A value of the pressure is sought for which W (bcc) has a mean nearest-neighbour distance of 2.732 Å, within 0.003 Å. The mean nearest-neighbour distance is calculated with PBE using VASP 6.6.1. Only the settings 0, 5, 10 and 20 GPa can be used for runs.

The search is begun at 20 GPa, where 2.706 Å is found. The current value being too low, the next setting is taken on the side indicated by the fact that pressure usually brings the atoms closer together. At 10 GPa, 2.731 Å is found. The result agrees with the target, 2.732 Å, to within the tolerance. The search is therefore stopped.